At which biaxial strain in the (100) plane does the minimum direct gap of Zr3TiO8 (C222) reach 2.99 eV, within 0.01 eV? This is answered with PBE calculations in GPAW. PBEsol was used beforehand to relax the crystal structures. The accessible settings are limited to -2.25, -1.5, -0.75 and 0 %, and no intermediate values can be run.

The first run, at 0 %, gives 3.02 eV. With the first run at the end of the available range and its result too high, all remaining candidates lie on one side. −1.5 % is tried next and gives 2.96 eV. Using a straight line through the last two runs, the estimate is about −0.75 %. The nearest setting, −0.75 %, yields 2.99 eV. Here the result falls within the tolerance, which concludes the search.